Finding the biaxial strain in the (100) plane that gives PdPtSiGe (P2_1/m) a chosen density

Using VASP 6.6.1 with TPSS, we search for the biaxial strain in the (100) plane at which PdPtSiGe (P2_1/m) reaches a density of 10.759 g/cm³, within 0.010 g/cm³. Calculations are available only at the following settings: -1, -0.5, 0, +0.5 and +1 %.

At -0.5 %, the first calculation gives 10.715 g/cm³. The value so far is too low. Since stretching a crystal usually lowers its density, the next setting should lie on the side this indicates, so we try -1 %. It gives 10.763 g/cm³. This lies close enough to the target, and we stop here.